We want to know at which pressure the density of LaZrNO2 (Pmma) comes to 6.246 g/cm³, allowing a deviation of 0.020 g/cm³. Calculations with SevenNet-l3i5 in SevenNet give the answer. The set of allowed settings is limited to 0, 2.5, 5 and 10 GPa.

As a starting point, we take 10 GPa. The result is 6.543 g/cm³. To correct a value that is too high, we use the fact that pressure raises the density. This leads to 5 GPa, and the run gives 6.373 g/cm³.

The direction is right and the step too small. The next run, at 0 GPa, gives 6.190 g/cm³. A straight line through the last two runs reaches the target at about 1.5 GPa. The nearest available setting is 2.5 GPa, which gives 6.284 g/cm³. The search ends without a match. Between 0 GPa and 2.5 GPa the result passes 6.246 g/cm³, yet both values stay outside the tolerance. The best available choice is 2.5 GPa, which gives 6.284 g/cm³. A linear estimate places the target at about 1.5 GPa.